To find the share of Pb replaced by Mg that brings the lattice parameter a of PbSe (rock salt) to 6.046 Å (within 0.030 Å), a series of LDA calculations was run in GPAW. Only the following settings can be checked: 0, 25, 50, 75 and 100 %.

At 100 %, the starting point, the result is 5.393 Å. The first run used the setting at one end of the range, and its value came out too low. Only settings on one side remain, so 50 % is next. It gives 5.788 Å.

A straight line through the last two runs reaches the target at about 17 %. The nearest available setting is 25 %, which gives 5.922 Å. On a linear estimate the target lies at about 2 %. Running at the nearest available setting, 0 %, yields 6.033 Å. This lies within tolerance of the target of 6.046 Å, and the search ends after four runs.